From a set of 10 crystals of space group Fd-3m, a crystal with a maximum zone-centre phonon frequency without LO shift of 345.4 cm⁻¹, allowing a deviation of 20.0 cm⁻¹, is to be found. Each candidate is calculated individually in VASP at the PBEsol level. The following table lists the volume per atom of every candidate, as known from earlier calculations.

```
candidate  volume per atom (Å³)
Al3S4                    17.831
Cu                       12.047
TaW                      16.506
HfTe2                    29.521
VW                       14.355
Nb                       18.217
ZnCd                     18.175
NbW                      16.426
La2Ti2O7                 12.662
V2Si2O7                   8.587
```

The choice of candidates is guided by earlier results for crystals of space group Fd-3m, in which a larger volume per atom mostly goes with a lower maximum zone-centre phonon frequency without LO shift.

1. The first candidate is HfTe2, for which a maximum zone-centre phonon frequency without LO shift of 170.6 cm⁻¹ is obtained.
2. The last result falls short of the target. A candidate with a smaller volume per atom is therefore calculated: Nb (18.217 Å³), which yields 354.5 cm⁻¹.

This crystal is therefore accepted as the one looked for, and the search is concluded.